# Matching a desired lattice parameter b within a set of crystals of space group Pm that contain nitrogen

Which of 9 crystals of space group Pm that contain nitrogen has a lattice parameter b of 3.3207 Å, within 0.0080 Å? We answer this by calculating candidates one by one with rSCAN in VASP. Below we list the mean atomic mass of all candidates, which is already known.

| candidate | mean atomic mass (u) |
|---|---|
| ScAlGa2N4 | 33.4 |
| ScGaIn2N4 | 50.0 |
| YGaIn2N4 | 55.5 |
| ScAlIn2N4 | 44.7 |
| AlGaIn2N4 | 47.8 |
| Ga3In2Sb3N8 | 57.3 |
| Al2GaInN4 | 36.8 |
| ScAlGaInN4 | 39.1 |
| Al3Ga3In2N8 | 39.5 |

Since earlier results for crystals of space group Pm that contain nitrogen show that a higher mean atomic mass mostly goes with a larger lattice parameter b, this trend serves as a guide in the search.

The search opens with ScAlIn2N4, whose lattice parameter b is 3.4105 Å. Since the result is too high, we move to ScAlGaInN4, whose mean atomic mass of 39.1 u is lower. Its result is 3.3234 Å. That settles the search: this crystal is the one that was looked for.